Searching crystals that contain antimony for a target transverse speed of sound

This search looks among 12 crystals that contain antimony for one whose transverse speed of sound equals 2.754 km/s, within 0.040 km/s. Candidates are calculated one after the other with PET-OMAD-S in UPET. Previous calculations have determined the mean nearest-neighbour distance of each candidate. These values are collected in the table below.

```
candidate,structure,mean nearest-neighbour distance (Å)
Sr3Zn6Sb2As4,C2/m,2.65
Ga6SbAsP4,C222,2.40
AlGa3SbAs3,Cm,2.47
InBSb2,P3m1,2.43
Ga2BSbAs2,I-4m2,2.34
ZrHfRu2Sb2,R3m,2.70
CuSbS2,R-3m,2.57
LiSbTe2,R-3m,2.99
Al4SbAsN2,P-42m,2.10
Al2GaInSb4,Pm,2.67
In3AgSbAsSe2,Pmm2,2.65
Al3GaSb4,P-4m2,2.66
```

Among crystals that contain antimony, a larger mean nearest-neighbour distance has mostly gone with a lower transverse speed of sound in earlier results. This trend guides the choice of candidates.

The first crystal to be calculated is CuSbS2, and the result is 1.954 km/s. The result is below the target. The search therefore moves to a crystal with a smaller mean nearest-neighbour distance, Al4SbAsN2 (2.10 Å), which gives 2.728 km/s. This value matches 2.754 km/s within the tolerance, so this crystal is the one that was looked for.